The aim of this part was to find the biaxial strain in the (111) plane at which the minimum direct gap of Cs2AgSbCl6 (Fm-3m) reached 2.25 eV, within 0.01 eV. To answer this, calculations were run with PBEsol in FLEUR. The crystal structures used here had been relaxed beforehand with r2SCAN. Calculations could be done only for the settings 0, +1.2, +2.4 and +3.6 %, and no values between or beyond these were available.

The first run, at 0 %, gave 2.27 eV. The value from the first run was too high, and that run had been made at one end of the range of settings. This left only settings on one side, and of these +2.4 % was run next, giving 2.19 eV. Since the target fell between the values at 0 % and +2.4 %, I chose +1.2 %, which lies between them. This gave 2.25 eV. The result was within the tolerance, and the search ended here after three runs.